Screening crystals of space group Pm-3m for a target elastic constant C12

Which of 13 crystals of space group Pm-3m has an elastic constant C12 of 39.3 GPa, within 3.0 GPa? The elastic constant C12 is calculated for one candidate at a time with PBEsol in the unnamed plane-wave code. Earlier calculations give the following values of mean nearest-neighbour distance for the candidates.

```
candidate  mean nearest-neighbour distance (Å)
ZrTi3N4                                   2.16
Ca3GeP                                    2.88
GaHg3N                                    2.54
Y3GaO                                     2.51
HfTi3CN3                                  2.16
Ba3ZnO                                    2.91
La3GaO                                    2.67
Mg3InC                                    2.41
Zr3HfN4                                   2.27
Y3MgN                                     2.61
Mg3GaN                                    2.31
Sc3GaO                                    2.33
Hf3TaC4                                   2.28
```

Guiding the choice is a trend seen in earlier results for crystals of space group Pm-3m: a larger mean nearest-neighbour distance mostly goes with a lower elastic constant C12.

The search begins with Y3GaO, which gives 50.8 GPa.

For GaHg3N, chosen for its larger mean nearest-neighbour distance of 2.54 Å after a result that was too high, the calculation gives 52.3 GPa.

Contrary to the rule of thumb, the result for GaHg3N is further from the target. The mean nearest-neighbour distance alone does not settle the matter, and the search proceeds. For La3GaO, chosen for its larger mean nearest-neighbour distance of 2.67 Å after a result that was too high, the calculation gives 40.1 GPa.

That is close enough to 39.3 GPa, so the search stops after three runs.